Target: density of 18.364 g/cm³ for Fe2CoPt2Ir3 (Pmm2), within 0.030 g/cm³. Setting to vary: biaxial strain in the (010) plane. Calculations with PBEsol in VASP. We can compute at -3, -2, -1 and 0 % and at no other settings.

First calculation at 0 % gives 17.824 g/cm³. So far the value is too low. We know that stretching a crystal usually lowers its density. That points to −2 %, which gives 18.168 g/cm³.

From a straight line through the last two results: about −3.1 %. Nearest setting, −3 %, gives 18.355 g/cm³. The result is within the tolerance. The search is finished after three runs.

All runs so far, in the order they were made:

\begin{tabular}{lr}
\hline
strain (\%) & density (g/cm³) \\
\hline
0 & 17.824 \\
-2 & 18.168 \\
-3 & 18.355 \\
\hline
\end{tabular}